## Finding the strain along [001] under uniaxial stress that gives Zn2HgTe3 (P1) a chosen transverse strain

This search looks for the strain along [001] under uniaxial stress at which the transverse strain of Zn2HgTe3 (P1) equals -1.0 %, to within 0.1 %. All runs are done with SevenNet-l3i5+D3(BJ) in SevenNet 0.13.0. The available settings are -2.4, -1.2, +1.2 and +2.4 %, and no others can be run.

Starting at +1.2 %, the calculation gives -0.5 %.

So far the result is too high. It is known that a crystal that is stretched in one direction usually shrinks across it. This points to +2.4 % as the next setting, which gives -1.0 %. This is within the tolerance. The search is complete.